Which of the crystals of space group I-42m meets the Debye temperature requirement

We calculate the Debye temperature of 14 crystals of space group I-42m one by one with PBEsol in VASP until one lands within 9.0 K of 123.0 K.

The mean atomic mass is known beforehand for each candidate:

```
candidate   mean atomic mass (u)
Cu2HgGeTe4                 113.8
Mg2AlCuTe4                  81.2
CdCu2SiSe4                  72.9
ZnCu2GeSe4                  72.6
Tl2HgSiTe4                 143.5
Li3VO4                      17.0
GaCd2AgS4                   66.3
Ga4SbAs2P                   72.7
Mg2AlAgTe4                  86.7
MgZn2CdS4                   49.5
Mg2AlAuTe4                  97.9
ZnGa2SiAs4                  66.6
Ga4Sb2AsP                   78.5
Be2InCuS4                   40.6
```

For crystals of space group I-42m, earlier results link a higher mean atomic mass to a lower Debye temperature in most cases, and the search follows this trend.

Starting with Cu2HgGeTe4, we obtain 194.6 K.

Too high. The next choice is Tl2HgSiTe4, with a higher mean atomic mass of 143.5 u, and it returns 128.3 K.

The result lies within the tolerance, so this is the crystal we look for, found after two runs.